## Screening crystals of three elements for a target mean nearest-neighbour distance

This brief records a search among 13 crystals of three elements for a mean nearest-neighbour distance of 2.312 Å (tolerance 0.040 Å). Each candidate is calculated in turn with SevenNet at the SevenNet-0 level. The table below gives the known mean atomic mass for every candidate.

```
candidate     structure  mean atomic mass (u)
Li5NbO5            C2/m                    19
VInO4              Cmmm                    38
Sc3InN4           P-43m                    38
ZrPtSi     half-Heusler                   105
Mg2SiO4            Pnma                    20
Ge2N2O           Cmc2_1                    38
NbRuO4             Cmmm                    43
LaLuSn6          P4/mmm                   128
YSc4N5             R-3m                    34
TaWC2              Imm2                    97
SnSiO4           Pmn2_1                    35
TaNbW2            F-43m                   160
Ge6SeS5            C2/m                    56
```

Among crystals of three elements, a higher mean atomic mass has in earlier results mostly gone together with a larger mean nearest-neighbour distance. The search makes use of this tendency.

The first candidate is Ge6SeS5, with a mean nearest-neighbour distance of 2.594 Å. Being too high, the last result points to a lower mean atomic mass. YSc4N5, with 34 u, is calculated next and gives 2.286 Å. This crystal therefore meets the requirement, and the search concludes after two runs.